To find which of 13 films that contain nitrogen reaches an ionisation energy of 4.006 eV, to within 0.080 eV, the candidates go through LDA calculations in CP2K 2026.2 one at a time. Before these calculations, the crystal structures were relaxed with PBEsol.

From earlier calculations, the band gap of each candidate is already known:

```
candidate	crystal structure	film	band gap (eV)
Al3InN4(010)	Cm	4.8 Å	1.12
GaAlN2(100)	P-4m2	4.7 Å	1.31
Sc2Al2InN5(100)	C2/m	13.2 Å	0.34
Sc2InN3(001)	Immm	14.4 Å	0.28
Ga2InN3(10-10)	–	8 Å, In at the surface	0.31
In2AsN(11-20)	R3m	3.9 Å	1.30
In2PN(11-20)	P3m1	7.6 Å	0.63
ScAlN2(11-20)	R-3m	9.1 Å	0.80
GaInN2(11-20)	P3m1	8.4 Å	0.73
GaN(10-10)	–	8 Å, Ga at the surface	1.64
AlIn2P2N(11-20)	P3m1	5.8 Å	0.62
Ga3AlN4(11-20)	P3m1	6.3 Å	2.03
B2PN(11-20)	P3m1	7.2 Å	0.97
```

A pattern from earlier results for films that contain nitrogen helps here: those whose band gap is larger mostly have an ionisation energy that is higher.

For AlIn2P2N(11-20), the first candidate, the result is 5.337 eV. The value is above the target, so the next choice is Sc2InN3(001), with a smaller band gap of 0.28 eV, and it gives 4.066 eV. That matches the target of 4.006 eV within the tolerance, so the search ends with this crystal.